Searching among crystals of space group Pmma for a chosen Drude plasma energy

Here, 12 crystals of space group Pmma are candidates for a Drude plasma energy of 6.06 eV, with a tolerance of 0.10 eV. Their Drude plasma energies are calculated singly with PBEsol, run in the unnamed plane-wave code, until one fits.

For each candidate, the volume per atom is already known from previous calculations:

| candidate | volume per atom (Å³) |
|---|---|
| AlCu | 12.959 |
| PtMo | 14.875 |
| PtSi | 14.297 |
| NbIr | 15.651 |
| TiAl | 15.771 |
| AgMo | 15.795 |
| ZnCu | 12.306 |
| TiCu | 13.666 |
| IrW | 14.711 |
| TiIn | 18.624 |
| TiPt | 15.117 |
| IrMo | 14.517 |

In crystals of space group Pmma, as earlier calculations show, a larger volume per atom mostly coincides with a lower Drude plasma energy. The search takes this tendency as its guide.

1. Beginning with TiPt, the Drude plasma energy is found to be 5.02 eV.
2. The result falls short of the target, and the search turns to a smaller volume per atom. The choice is PtSi, at 14.297 Å³, which yields 6.10 eV.

This crystal fulfils the requirement, and no further candidates need to be examined.